**Searching films with (11-20) faces for a target ionisation energy**

Below, 11 films with (11-20) faces are examined one at a time until one has an ionisation energy within 0.200 eV of 10.747 eV. Each ionisation energy is calculated with HSE06@PBE in GPAW. The crystal structures were relaxed beforehand with a different method, r2SCAN.

For each candidate, the band gap from earlier calculations is as follows.

| candidate | crystal structure | film | band gap (eV) |
|---|---|---|---|
| PbS(11-20) | P6_3mc | 4.1 Å | 2.4 |
| GaBP2(11-20) | R3m | 7.1 Å | 1.5 |
| GaInP2(11-20) | R3m | 4.0 Å | 2.6 |
| NaCNO(11-20) | R3m | 5.2 Å | 5.7 |
| CaClF(11-20) | P6_3/mmc | 3.9 Å | 7.4 |
| Al2GaAs2P(11-20) | P3m1 | 4.0 Å | 2.7 |
| NaSbO3(11-20) | R-3 | 8.0 Å | 3.7 |
| CsAsF6(11-20) | R-3 | 3.7 Å | 8.3 |
| SnPb2Te2Se(11-20) | P-3m1 | 8.9 Å | 1.2 |
| In2AsP(11-20) | R3m | 6.3 Å | 1.1 |
| La2SO2(11-20) | P-3m1 | 4.0 Å | 3.9 |

We rely on a trend seen in earlier results for films with (11-20) faces. Those with a larger band gap mostly have a higher ionisation energy.

We start with NaCNO(11-20). Its ionisation energy is 6.981 eV. The value lies below the target. The next candidate, CsAsF6(11-20), has a larger band gap of 8.3 eV and yields 10.834 eV. So this is the crystal that was looked for, and no further candidates need to be checked.